Search over biaxial strain in the (001) plane for a chosen in-plane stress of LaMgNi4 (F-43m)

The question was at which biaxial strain in the (001) plane the in-plane stress of LaMgNi4 (F-43m) would be 4.1 GPa, with a tolerance of 0.5 GPa. It was answered by runs with r2SCAN in VASP. Only the settings -3, -1.5, +1.5 and +3 % were open to calculation.

Starting at -3 %, the calculation returned -5.1 GPa. -1.5 % was tried next and gave -2.4 GPa. It had been chosen because the value was too low and because more stretching needs more tensile stress. From the last two runs, a linear estimate placed the target at roughly +2.1 %. The nearest setting available was +1.5 %, which gave 2.2 GPa. A straight line through the last two runs reached the target at about +2.7 %. The nearest available setting, +3 %, gave 4.1 GPa. This lay within the tolerance, and no further settings were tried.